We searched for the biaxial strain in the (001) plane that brings the mean nearest-neighbour distance of Sr2AlCdBi4 (I-4m2) to 3.22 Å within 0.01 Å, calculating each setting with PBE in CP2K. The available runs are restricted to -4.5, -3, -1.5 and 0 %, and intermediate settings were not computed.

We started at -4.5 %, which gives 3.18 Å. So far the result is too low. Because stretching a crystal usually moves its atoms apart, the search continued with -3 % and obtained 3.20 Å. A straight line through the last two runs reaches the target at about -1.5 %. The nearest available setting is -1.5 %, which gives 3.22 Å. The result falls within the tolerance, so no further runs are needed. In total the search took three runs.